The biaxial strain in the (001) plane at which the mean nearest-neighbour distance of TaNbP2 (Imm2) equals 2.5447 Å, to within 0.0010 Å, is found by calculations in GPAW 26.7.0 with PBE. Only the following settings are available for calculation: -1.6, -0.8, 0, +0.8 and +1.6 %.

The first run, at 0 %, gives 2.5381 Å.
The value so far is too low. Since stretching a crystal usually moves its atoms apart, the next run uses +1.6 %. It gives 2.5452 Å.
The result lies within the tolerance, and the search stops here, after two runs.
Interpolation between the runs gives about +1.487 % for exactly 2.5447 Å.